## A target maximum zone-centre phonon frequency without LO shift among crystals that contain calcium

The question is which of 12 crystals that contain calcium has a maximum zone-centre phonon frequency without LO shift of 478 cm⁻¹, within 10 cm⁻¹. The maximum zone-centre phonon frequency without LO shift is calculated one candidate at a time with r2SCAN in VASP. The volume per atom of each candidate is known from earlier calculations. The values are listed below.

| candidate | structure | volume per atom (Å³) |
|---|---|---|
| CaPd2P2 | I4/mmm | 16.69 |
| Sr2CaO3 | P-3m1 | 16.11 |
| CaZrO3 | cubic perovskite | 13.93 |
| Ca3SiSe | Imma | 31.08 |
| Ca3AsN | Pm-3m | 21.47 |
| CaMg2Sb2 | P-3m1 | 28.53 |
| CsCaF3 | cubic perovskite | 18.49 |
| CaBe2As2 | P-3m1 | 17.72 |
| Sr2CaSe3 | P-3m1 | 29.34 |
| CaCl2 | Pbcn | 27.79 |
| Sr2CaTe3 | P-3m1 | 36.01 |
| Sr2CaS3 | P-3m1 | 26.14 |

Earlier results indicate a rule for crystals that contain calcium. Those with a larger volume per atom mostly show a lower maximum zone-centre phonon frequency without LO shift. The search relies on this rule.

First, Ca3SiSe is calculated. The result is 287 cm⁻¹.

The target is higher than this result. A candidate with a smaller volume per atom is therefore chosen. Ca3AsN, at 21.47 Å³, gives 375 cm⁻¹.

Too low, so we move to a smaller volume per atom. The candidate is Sr2CaO3, at 16.11 Å³. The calculation yields 478 cm⁻¹.

This is the crystal that was looked for. No further candidates need to be checked.